At which biaxial strain in the (001) plane does the density of CdO (rock salt) come to 8.24 g/cm³, within 0.01 g/cm³? Calculations with r2SCAN in the unnamed code answer this. Calculations can be run only at the following settings: -1.6, -0.8, 0, +0.8 and +1.6 %.

We start at 0 %, which gives 8.18 g/cm³. The value so far is too low. Since stretching a crystal usually lowers its density, the next run moves to −0.8 %, which gives 8.25 g/cm³. This meets the tolerance, and no further runs are needed.